Selection among tungsten vacancies in crystals that contain sulfur of a crystal with a prescribed defect formation energy

Among 13 tungsten vacancies in crystals that contain sulfur, a crystal is sought whose defect formation energy is 6.31 eV, to within 0.07 eV. For this purpose the defect formation energy is calculated candidate by candidate with PBE+D3(BJ) using GPAW. Earlier calculations provide the maximum shift of a host atom for every candidate. These values are collected in the following table.

| candidate | crystal structure | defect | max. shift of a host atom (Å) |
|---|---|---|---|
| WMoTe2S2 | P-6m2 | W vacancy, −0.75% biaxial strain in the (0001) plane, cell of 23 atoms | 0.09 |
| NbWSe2S2 | P3m1 | W vacancy, cell of 23 atoms | 0.11 |
| WMoSe2S2 | P-6m2 | W vacancy, cell of 23 atoms | 0.08 |
| WSeS | Cm | W vacancy (next to 1 S and 5 Se), cell of 23 atoms | 0.50 |
| NbWS4 | P-6m2 | W vacancy, cell of 23 atoms | 0.08 |
| W4TeS7 | P3m1 | W vacancy (site 3 of 4), cell of 35 atoms | 0.32 |
| W4Se5S3 | P3m1 | W vacancy (site 2 of 4), cell of 35 atoms | 0.12 |
| WMoSeS3 | P3m1 | W vacancy (site 1 of 2), cell of 35 atoms | 0.08 |
| W4Se3S5 | Pm | W vacancy (site 2 of 4), cell of 23 atoms | 0.49 |
| W2TeS3 | Imm2 | W vacancy (site 3 of 3), cell of 23 atoms | 0.12 |
| WMoS4 | R3m | W vacancy, cell of 23 atoms | 0.08 |
| TaNbW2S8 | Imm2 | W vacancy, cell of 23 atoms | 0.43 |
| WMoTeS3 | P3m1 | W vacancy, cell of 23 atoms | 0.30 |

The selection makes use of the observation, from earlier results for tungsten vacancies in crystals that contain sulfur, that a larger maximum shift of a host atom is mostly accompanied by a lower defect formation energy.

The calculation is first performed for the W vacancy in WMoTeS3, yielding a defect formation energy of 3.39 eV. Since the value falls short of the target, a candidate with a smaller maximum shift of a host atom is chosen, namely the W vacancy in WMoSe2S2 (0.08 Å). The calculation yields 6.32 eV. This crystal is therefore the one that was sought, and the search ends.